**Crystals of space group Immm that contain chlorine: screening by band gap**

For 12 crystals of space group Immm that contain chlorine, the band gap is not yet known. The crystal that reaches 4.31 eV, within 0.20 eV, is located by calculating the candidates successively with PBEsol in GPAW.

The mean nearest-neighbour distance of each candidate, known from earlier calculations, is listed in the table below.

```
candidate,mean nearest-neighbour distance (Å)
KNa2Cl3,2.81
Tl2BiAsCl8,2.62
Rb2CdICl3,2.80
Sr2Hf2SiCl5,2.66
K5Br2Cl3,3.13
Cu5Br2Cl3,2.51
Ag5Br2Cl3,2.73
Ba2Hf2SiCl5,2.70
Rb2CdI3Cl,3.04
Rb5Br2Cl3,3.29
RbK2Cl3,3.12
Na5Br2Cl3,2.82
```

Earlier results for crystals of space group Immm that contain chlorine show that those with a larger mean nearest-neighbour distance mostly have a larger band gap. This guides the choice of candidates.

Starting with Tl2BiAsCl8, one obtains a band gap of 1.15 eV. A larger mean nearest-neighbour distance is called for, as the last value was too low. For Rb2CdI3Cl, with a mean nearest-neighbour distance of 3.04 Å, the calculation gives 1.89 eV. As the result falls short of the target, the next candidate should have a larger mean nearest-neighbour distance. Rb5Br2Cl3, with 3.29 Å, gives 4.41 eV. Its value lies within the tolerance, and this crystal is accordingly the one that was sought. The search required three runs.